Using LDA in Quantum ESPRESSO 7.5, we look for the strain along [010] under uniaxial stress that brings the minimum direct gap of HfO2 (Pca2_1) to 4.463 eV, with a tolerance of 0.009 eV. All calculations start from crystal structures relaxed with r2SCAN. The available settings are limited to -3, -2, -1 and 0 %.

The first calculation is done at 0 %. It comes out at 4.524 eV. The first run already used a setting at one end of the range, and its result came out too high. That leaves only the settings on one side, so the next run uses -1 %, which gives 4.489 eV. A straight line through the last two runs reaches the target at about -1.7 %. The nearest setting available is -2 %, which gives 4.445 eV. Neither -2 % nor -1 %, which are neighbours among the settings, gives a result within the tolerance, although the target of 4.463 eV lies between their results. The closest is -2 %, with 4.445 eV. A straight line between the two points reaches the target at about -1.6 %.